On the ionisation energy of films that contain indium and the search for a target value

The aim is to find, among 13 films that contain indium, a crystal whose ionisation energy equals 4.92 eV to within 0.04 eV. Candidates are evaluated successively by PBE+D3(BJ) calculations with SIESTA 5.4.2. The crystal structures entering these calculations had been optimized with PBEsol.

For each candidate, the band gap has been determined in earlier calculations. These values are collected below.

```
candidate,crystal structure,film,band gap (eV)
In2AsP(11-20),R3m,10.6 Å,1.0
In5Sb3As2(110),–,"12 Å, As at the surface",0.6
In5Sb3P2(110),–,"12 Å, P at the surface",0.4
AlInCu2O4(10-10),P-3m1,13.3 Å,0.5
InSb(110),–,"12 Å, Sb at the surface",0.7
GaInN2(11-20),P3m1,8.4 Å,0.8
Al2GaIn2As5(11-20),R3m,4.1 Å,1.8
AlIn2P3(100),Imm2,8.1 Å,1.4
In6SbAs2P3(10-10),P31m,12.8 Å,1.0
GaInSb2(11-20),P3m1,4.4 Å,1.4
Ga2InP3(11-20),P3m1,5.9 Å,0.5
In5Bi2Sb3(110),–,"12 Å, Bi at the surface",0.6
GaInO3(10-10),P6_3/mmc,5.8 Å,1.4
```

As earlier results for films that contain indium show, candidates whose band gap is larger usually have an ionisation energy that is higher as well. The search is steered by this trend.

1. The initial candidate, Al2GaIn2As5(11-20), returns an ionisation energy of 5.27 eV.
2. With the result too high, AlIn2P3(100) is selected for its smaller band gap (1.4 eV). Its calculated value is 5.26 eV.
3. This result is too high, so a crystal with a smaller band gap is chosen next: In2AsP(11-20), with a band gap of 1.0 eV. It gives 4.94 eV.

Its result meets the target of 4.92 eV, so this is the crystal that was looked for.